To find the strain along [100] under uniaxial stress for which the density of Lu2Si2O7 (C2/m) equals 6.14 g/cm³ within 0.01 g/cm³, we run a series of PET-OMat-S calculations in UPET. We can run calculations at -2.4, -1.2, 0, +1.2 and +2.4 %, and at no other settings.

The first run, at +2.4 %, gives 6.11 g/cm³. So far the value is too low. Since stretching a crystal usually lowers its density, the next run moves to the side that this points to, with 0 %, and gives 6.16 g/cm³.

From a linear estimate based on the last two runs, the target lies at about +1.0 %. Running at +1.2 %, the nearest available setting, yields 6.14 g/cm³. With the result inside the tolerance around the target of 6.14 g/cm³, the search is complete.